The task is to find the thickness of a film with (001) faces that brings the minimum direct gap of YSc2N3 (Cmcm) to 1.72 eV, within 0.03 eV. Each run is a B3LYP calculation in the unnamed code. The geometries come from an earlier relaxation with r2SCAN. Only the settings 4.7, 7, 9.3 and 11.7 Å are open to us.

First run: at 7 Å, the result is 1.80 eV. This value is too high. One run does not show which way to go. So a second run is made at 9.3 Å, and it gives 1.70 eV. The target is reached at 9.3 Å, with 1.70 eV. This took two runs.